# Searching among crystals that contain manganese for a target maximum atomic spin moment

The question is which of 11 crystals that contain manganese reaches a maximum atomic spin moment of 2.2 μB, to within 0.1 μB. Each candidate is calculated in turn using PBEsol in the unnamed plane-wave code. The volume per atom of each candidate is known from earlier calculations and is listed in the table below.

| candidate | volume per atom (Å³) |
|---|---|
| La2Mn2Se2O3 (I4/mmm) | 17.1 |
| MnGaNi2 (I4/mmm) | 11.6 |
| Ta2MnCrW2 (C2/m) | 15.1 |
| K6MnO4 (P6_3mc) | 18.5 |
| Ba2Mn3As2O2 (I4/mmm) | 17.3 |
| MnAg4Sn (R3m) | 18.5 |
| MnCoIrSi (F-43m) | 12.1 |
| VMnB (Fmmm) | 9.3 |
| MnCo5Ni4 (P3m1) | 10.3 |
| MnAl2Ir (P4/mmm) | 12.9 |
| NbMnTlCo (F-43m) | 14.8 |

The next candidate was chosen using a trend from earlier results for crystals that contain manganese: a larger volume per atom mostly goes with a larger maximum atomic spin moment.

The first candidate is La2Mn2Se2O3, and its maximum atomic spin moment comes out as 3.6 μB. Because this is too high, we move to a smaller volume per atom and calculate MnAl2Ir, whose volume per atom is 12.9 Å³. This gives 1.6 μB. The last two results give a linear estimate of about 14.2 Å³ for the volume per atom. Among the candidates left, NbMnTlCo is closest with 14.8 Å³, and its result is 2.2 μB. The result matches the target of 2.2 μB within the tolerance, so this crystal is the one sought.